## Finding the volume per atom that gives Be (bcc) a chosen pressure

The question here is at which volume per atom the pressure of Be (bcc) reaches -8.4 GPa, to within 1.0 GPa. We answer it with LDA calculations in VASP 6.6.1. Only a fixed set of settings is available for the runs, namely 6.57, 7.167, 7.44, 7.466, 7.476, 7.764, 8.063 and 8.362 Å³.

To start, we try 7.466 Å³, which gives 0.4 GPa. The result so far is too high. Since a smaller volume means a higher pressure, the next setting should lie on the side that corrects this, so we ran 7.764 Å³, which gave -4.6 GPa. The last two runs define a straight line, and it meets the target at about 7.990 Å³. Since 8.063 Å³ is the nearest setting we can use, we run there and find -8.7 GPa. This meets the target within the tolerance, and the search stops here. All together, three runs were made.